For Si2GeSn (R3m), the thickness of a hydrogen-capped film with (11-20) faces giving an electron affinity of 3.0 eV, to within 0.1 eV, was sought through a series of calculations with PBE in the unnamed code. Calculations could be carried out only at 4.1, 6.2, 8.3 and 10.3 Å.

The run at 10.3 Å came first and gave 3.6 eV.

At the outermost setting, the first run had returned a value above the target. The search continued on the one remaining side with 6.2 Å, which gave 3.3 eV.

The direction was right but the step too short, and a run further on, at 4.1 Å, followed, giving 3.0 eV.

This was within the tolerance, and the search ended.